Selection by volume per atom among crystals of space group P-6m2

Calculations with PBE in the unnamed plane-wave code are used to identify, among 10 crystals of space group P-6m2, a crystal with a volume per atom of 18.8 Å³, within 0.9 Å³. Candidates are taken one at a time.

The mean atomic mass of each candidate is already known and is listed below.

<table>
<tr><th>candidate</th><th>mean atomic mass (u)</th></tr>
<tr><td>GaGeO4</td><td>34.4</td></tr>
<tr><td>HgH3</td><td>50.9</td></tr>
<tr><td>Sc2BeTe4</td><td>87.0</td></tr>
<tr><td>Nb2Te</td><td>104.5</td></tr>
<tr><td>NbCuP2</td><td>54.6</td></tr>
<tr><td>Zr2W</td><td>122.1</td></tr>
<tr><td>ScAl4N</td><td>27.8</td></tr>
<tr><td>IrSi2Ge2</td><td>78.7</td></tr>
<tr><td>ZrTa3N4</td><td>86.3</td></tr>
<tr><td>GaSbTeSe2</td><td>95.4</td></tr>
</table>

In selecting candidates, use was made of the observation that crystals of space group P-6m2 with a higher mean atomic mass mostly have a larger volume per atom, according to earlier results.

The first candidate is HgH3, with a calculated volume per atom of 10.7 Å³. Since the result is too low, IrSi2Ge2 is chosen next for its higher mean atomic mass of 78.7 u. Its calculated value is 18.0 Å³. The calculation for IrSi2Ge2 gives 18.0 Å³, within the tolerance of the target. In total, two runs were made.